# Finding the strain along [1-100] under uniaxial stress that gives WMoTe2Se2 (P3m1) a chosen density

We want to find the strain along [1-100] under uniaxial stress at which WMoTe2Se2 (P3m1) has a density of 8.634 g/cm³, within 0.006 g/cm³. To find it, we use calculations with MACE-MPA-0+D3(BJ), carried out in MACE 0.3.16. Calculations are available only at the following settings: -2.4, -1.6, -0.8 and 0 %.

A first run at 0 % yields 8.521 g/cm³. The value so far is too low. Since stretching a crystal usually lowers its density, the next setting should lie on the side this indicates, so we try -0.8 %. It gives 8.560 g/cm³. A linear estimate from the last two runs puts the target at about -2.32 %. The nearest setting we can use is -2.4 %, and it gives 8.636 g/cm³. With this, the target of 8.634 g/cm³ is met within the tolerance, and the search is complete.

The runs described above are set out in the next table, in the same order in which they were carried out.

| strain (%) | density (g/cm³) |
|---|---|
| 0 | 8.521 |
| -0.8 | 8.560 |
| -2.4 | 8.636 |